Searching over the biaxial strain in the (100) plane to reach a target volume per atom for SiGe5N8 (Pm)

Our goal was a volume per atom of 12.18 Å³, within 0.03 Å³, for SiGe5N8 (Pm). The question was which biaxial strain in the (100) plane gave this, and we found out by calculation with PBEsol in the unnamed code. We restricted ourselves to -2, -1, 0, +1 and +2 %, because no calculations could be carried out at any other setting.

The first run, at -1 %, gave 11.91 Å³. At this point the value was too low. We knew that stretching a crystal usually gives it more volume, so we chose 0 % as the next setting, on the side that this pointed to. It gave 12.05 Å³.

A linear estimate from the last two runs put the target near +0.9 %. We used +1 %, the closest setting we could take, and obtained 12.19 Å³. That result fell within the tolerance of the target, and we ended the search after three runs.